Selecting crystals of three elements by their effective electron mass: a worked example

Among 11 crystals of three elements, we look for an effective electron mass of 0.271 mₑ with a tolerance of 0.010 mₑ. The effective electron mass of each candidate is calculated with LDA in PySCF 2.15.1, one at a time. The crystal structures were relaxed beforehand with a different method, r2SCAN+D3(BJ). The table below lists the minimum direct gap for each candidate. These values come from earlier calculations.

| candidate | structure | minimum direct gap (eV) |
|---|---|---|
| WMoSe4 | Pmma | 1.19 |
| WMoSe4 | P-6m2 | 1.23 |
| Sn3Se4S2 | P-3m1 | 0.84 |
| Sn3Se2S4 | P-1 | 1.09 |
| ScInSe3 | P3m1 | 1.15 |
| WSeS | P-3m1 | 1.69 |
| Sb2Te2Se | R3m | 0.37 |
| Sb4Se3S3 | Pmc2_1 | 0.91 |
| W4Se5S3 | P3m1 | 0.94 |
| Pt4SeS7 | P3m1 | 0.72 |
| As3PS6 | Pm | 0.54 |

For crystals of three elements, earlier results give a useful rule: when the minimum direct gap is larger, the effective electron mass is mostly larger too. The choice below follows this rule.

1. Candidate 1 is WSeS, with a calculated effective electron mass of 0.511 mₑ.
2. To lower the result, we choose a smaller minimum direct gap. The candidate ScInSe3 (1.15 eV) gives 0.645 mₑ.
3. Here the rule of thumb fails. The result for ScInSe3 moved away from the target, so the minimum direct gap is not the whole story. We keep searching. To lower the result, we choose a smaller minimum direct gap. The candidate Sb2Te2Se (0.37 eV) gives 0.097 mₑ.
4. From the last two results, a straight line points to a minimum direct gap near 0.62 eV. As3PS6 is nearest among those left, with 0.54 eV, and gives 0.271 mₑ.

The result lies within the tolerance around the target, which makes this crystal the answer to the search.